Which of the crystals of two elements has the minimum optical phonon frequency we want

Here there are 12 crystals of two elements, and the goal is the one whose minimum optical phonon frequency comes to 77.14 cm⁻¹, within 4.00 cm⁻¹. Each candidate is calculated separately with PBEsol, using GPAW 26.7.0.

To guide the choice, this is the mean atomic mass of every candidate, already known:

| candidate | mean atomic mass (u) |
|---|---|
| LaAl4 (I4/mmm) | 49 |
| GeC (P3m1) | 42 |
| ReW (Cmmm) | 185 |
| V2Al (I4/mmm) | 43 |
| CoCu (WC type) | 61 |
| SnC (Pnnm) | 65 |
| PtRe (Pmma) | 191 |
| HfZn2 (cubic Laves) | 103 |
| SrRh2 (cubic Laves) | 98 |
| Ni2Rh (CdI2 type) | 73 |
| SiC (Pnnm) | 20 |
| Co2Rh (CdI2 type) | 74 |

So, going by earlier results for crystals of two elements, a higher mean atomic mass mostly means a lower minimum optical phonon frequency, and that is how the candidate is chosen.

The first calculation is for LaAl4, and the result is 116.41 cm⁻¹. The result is too high, so a crystal with a higher mean atomic mass comes next: SrRh2, with a mean atomic mass of 98 u. It gives 83.01 cm⁻¹. A straight line through the last two results puts the target at a mean atomic mass of about 107 u. Among the candidates left, HfZn2 comes nearest with 103 u, and it gives 100.25 cm⁻¹. Contrary to the rule of thumb, HfZn2 ends up further from the target. Clearly more than the mean atomic mass matters, but the search continues. We're above the target, so we pick ReW, whose mean atomic mass of 185 u is higher. That gives 98.42 cm⁻¹. We're above the target, so we pick PtRe, whose mean atomic mass of 191 u is higher. That gives 78.85 cm⁻¹. So this is the crystal we were looking for.